The aim here is to find the pressure at which Ba2CdWO6 (Fm-3m) has a volume per atom of 14.2 Å³, to within 0.1 Å³. The runs were done with PBEsol in VASP. Calculations are available only at the following settings: 0, 3, 6 and 12 GPa.

Starting from 0 GPa, the first result is 14.5 Å³.

The value so far is too high. Since pressure lowers the volume per atom, the next setting to try is 3 GPa, which gives 14.2 Å³.

That is close enough to the target of 14.2 Å³, and the search ends.